# Finding the thickness of a film with (0001) faces that gives SiO2 (P3_221) a wanted band gap

At which thickness of a film with (0001) faces does SiO2 (P3_221) have a band gap of 3.723 eV, within 0.010 eV? To find out, we run LDA calculations in Quantum ESPRESSO at several settings. All structures had been relaxed with PBEsol before the properties were calculated with a different method. Here the available settings are 5.4, 9.1, 12.7 and 16.3 Å, and results exist for no others.

A first calculation at 5.4 Å yields 3.457 eV. We started at one end of the available settings, and the value there is too low. Only the settings on the opposite side can help, so the next run uses 9.1 Å and yields 3.629 eV.

Since the last step helped without reaching the target, we continue in the same direction to 12.7 Å. The result is 3.690 eV. This moved towards the target but fell short, so we go further, to 16.3 Å, and obtain 3.723 eV. This is within the tolerance, so the search ends here after four runs.

The following table gathers the runs from the steps above, kept in the sequence in which they were made.

<table>
<tr><th>thickness (Å)</th><th>band gap (eV)</th></tr>
<tr><td>5.4</td><td>3.457</td></tr>
<tr><td>9.1</td><td>3.629</td></tr>
<tr><td>12.7</td><td>3.690</td></tr>
<tr><td>16.3</td><td>3.723</td></tr>
</table>